**Screening crystals of four elements for a target effective hole mass**

The search covers 11 crystals of four elements, looking for one with an effective hole mass of 0.9 mₑ, within 0.1 mₑ. Each candidate is calculated separately with optB88-vdW in VASP. All geometries had first been relaxed with PBEsol, a different method from the one used here. The table shows the minimum direct gap for every candidate, taken from earlier calculations.

| candidate | structure | minimum direct gap (eV) |
|---|---|---|
| LuScSi2O7 | C2 | 4.88 |
| Sc2AlGaO6 | P-6m2 | 3.44 |
| YScAl2O6 | P4/mmm | 2.54 |
| BaHfAl2O6 | P4/mmm | 2.59 |
| ZrSnPb2O6 | I4/m | 2.52 |
| Li4SiCS6 | C2 | 1.57 |
| NaInPI | R3m | 1.17 |
| CaTi2SnO6 | Pmm2 | 2.00 |
| Ga2InBiO6 | R3 | 2.58 |
| LaNbSn2O6 | Fm-3m | 1.25 |
| HfCdB2O6 | R-3 | 4.64 |

The search is guided by earlier results for crystals of four elements, in which a larger minimum direct gap usually came with a larger effective hole mass.

For CaTi2SnO6, the first candidate, the result is 1.2 mₑ. Since the result is too high, the search turns to Li4SiCS6, whose minimum direct gap is smaller at 1.57 eV. Its result is 1.0 mₑ. This crystal meets the target, and the search stops here.